This search concerns CaC2 (I4/mmm). We want the strain along [110] under uniaxial stress at which its volume per atom is 16.40 Å³, within 0.04 Å³. All runs use r2SCAN in VASP. Only the settings -3, -1.5, 0, +1.5 and +3 % can be used for the runs.

The search starts at 0 %, with a result of 16.01 Å³. So far the result is too low. We use a known fact here: stretching a crystal usually gives it more volume. This points to +3 %, which gives 16.38 Å³. We are close enough to 16.40 Å³ now, so we stop. In total we made two runs.